Question: at which pressure does the minimum direct gap of BaF2 (fluorite) reach 10.441 eV, within 0.030 eV? Calculations with G0W0@LDA in ABINIT are used to answer it. Before these calculations, all structures had been relaxed with PBEsol. Only the settings 0, 4, 8 and 12 GPa are accessible to the calculations.

Run 1 is made at 12 GPa. Result: 10.764 eV. Because the starting setting lies at the edge of the range and its result is too high, the remaining settings all lie on one side. Of these, 4 GPa is run next and yields 10.427 eV. That lies within the tolerance, so no further run is needed. Total: two runs. Interpolation between the runs places an exact value of 10.441 eV at about 4.33 GPa.